At which strain along [110] under uniaxial stress does the transverse strain of HfSiO4 (F-43m) come to -1.0 %, within 0.1 %? I answered this with AM05 calculations in SIESTA 5.4.2. Runs can be done at -2.4, -1.2, +1.2 and +2.4 % and at no other setting.

My first run was at -2.4 %. It gave 0.9 %. The current value is too high. A crystal that is stretched in one direction usually shrinks across it, so I chose -1.2 % as the next setting. It gave 0.5 %.

The last two runs put the target at about +3.3 % on a straight line. At +2.4 %, the nearest available setting, I got -1.0 %. Since this lies within the tolerance, no further runs were needed. The search took three runs in total.